Selecting one of the crystals of space group P3m1 that contain selenium by its density of states near the Fermi level

In this section, 10 crystals of space group P3m1 that contain selenium were searched for one with a density of states near the Fermi level of 0.389 states/eV per atom to within 0.020 states/eV per atom. The runs were made one after another with PBEsol in VASP 6.6.1.

Values of the volume per atom, known for each candidate from earlier work, are given in the table below.

| candidate | volume per atom (Å³) |
|---|---|
| GaIn2Te2Se | 26.17 |
| CuSbSe2 | 25.04 |
| PdTeSe | 21.40 |
| InAgSe2 | 27.58 |
| Cu4TeSeS2 | 19.07 |
| PtTeSe | 21.81 |
| NiTeSe | 19.34 |
| MnWSeS | 15.00 |
| ZrHfNbSe6 | 21.93 |
| GaAuTeSe | 27.29 |

For crystals of space group P3m1 that contain selenium, earlier work had found that the density of states near the Fermi level tended to be lower when the volume per atom was larger. This served as a guide in choosing candidates. Starting with NiTeSe, the calculation gave 0.485 states/eV per atom. Since the result was too high, the search moved to PdTeSe, a crystal with a larger volume per atom of 21.40 Å³. Its value was 0.442 states/eV per atom. A straight line through the two most recent results met the target at a volume per atom of about 23.94 Å³. Since CuSbSe2 came nearest with 25.04 Å³, it was taken next and gave 0.500 states/eV per atom. For CuSbSe2, the value moved away from the target rather than toward it. This showed that the volume per atom did not decide everything, and the search was continued. Since the result was too high, the search moved to GaAuTeSe, a crystal with a larger volume per atom of 27.29 Å³. Its value was 0.212 states/eV per atom. A linear estimate from the last two results placed the target near a volume per atom of 25.91 Å³. The closest remaining candidate was GaIn2Te2Se, with 26.17 Å³, which gave 0.389 states/eV per atom. This result met the target of 0.389 states/eV per atom within the tolerance, so the crystal sought had been identified after five runs.